I searched for the strain along [100] under uniaxial stress that gave ZrTiSe4 (I-4m2) a density of 5.22 g/cm³ within 0.01 g/cm³, calculating each setting with PET-MAD-S 1.6 in UPET 0.3.1. Only the settings -1.5, 0, +1.5 and +3 % were available for runs, so I could not check anything in between.

I started at 0 %, which gave 5.18 g/cm³. With the result too low, I used the fact that stretching a crystal usually lowers its density to pick the side of the next step. -1.5 % gave 5.22 g/cm³. That was within the tolerance of the target, so the search stopped there.